Target: a density of 6.703 g/cm³ ± 0.008 g/cm³ for Li3Ag3Sn2 (Pmm2), by adjusting the biaxial strain in the (001) plane. Calculations: SevenNet-0, SevenNet. Settings available for runs: -4.5, -3, -1.5 and 0 %. Intermediate values are not covered.

A first run at 0 % yields 6.540 g/cm³. The value so far is too low. Since stretching a crystal usually lowers its density, the next setting is −3 %, which gives 6.652 g/cm³. The last two runs, joined by a straight line, point to about −4.4 %. The closest setting we can use is −4.5 %, giving 6.702 g/cm³. With this result inside the tolerance, the search is complete.